The aim is to find the biaxial strain in the (001) plane at which RbMnCuS2 (I-4m2) has an effective electron mass of 1.95 mₑ, within 0.02 mₑ. Each run is a PBE calculation in VASP. Runs are possible at -4.5, -3, -1.5 and 0 % only.

Starting at 0 % gives 1.61 mₑ. Too low at the extreme setting, so the next run moves inward. At -3 % the result is 1.81 mₑ. The last two results, joined by a straight line, reach the target at about -5.1 %. At -4.5 %, the nearest available setting, the result is 1.96 mₑ. This matches the target within tolerance. Three runs in total.